I tried to identify which of 12 crystals that contain selenium has a density matching 10.51 g/cm³ within 0.20 g/cm³. For this I ran LDA calculations in GPAW, one candidate at a time. The candidates and their known mean atomic mass are given in the following table.

```
candidate    structure  mean atomic mass (u)
TiSe2        CdI2 type                 68.60
PbSe         rock salt                143.09
VSe2         CdI2 type                 69.63
ZnSe       zinc blende                 72.18
PtTeSe            P3m1                133.88
CdSe       zinc blende                 95.69
SnSe         rock salt                 98.84
CdSe          wurtzite                 95.69
TaSe2         P6_3/mmc                112.96
TiSe         CsCl type                 63.42
PtSe2        CdI2 type                117.67
HgSe       zinc blende                139.78
```

I chose the next candidate based on earlier results for crystals that contain selenium, where a higher mean atomic mass usually comes with a higher density.

My first calculation was for TiSe, with a result of 6.88 g/cm³. This was too low, so I chose a crystal with a higher mean atomic mass next: PtSe2, whose mean atomic mass is 117.67 u. It gave 10.14 g/cm³. Because the result was too low, I looked for a higher mean atomic mass and chose PtTeSe at 133.88 u. I got 10.50 g/cm³. That meets the target of 10.51 g/cm³ within the tolerance, so this is the crystal I wanted, found after three runs.